This section describes a search for the biaxial strain in the (0001) plane that brings the in-plane stress of GaN (wurtzite) to 4.34 GPa, within 0.90 GPa. All runs use r2SCAN in the unnamed plane-wave code. The set of admissible settings is restricted to -2, -1, +1 and +2 %.

At −1 %, the starting point, the calculation returns −4.69 GPa.

The present value is too low. As more stretching needs more tensile stress, the appropriate next setting is +1 %. The calculation at this setting gives 4.33 GPa.

The result matches the target within the tolerance, and the workflow stops after two runs.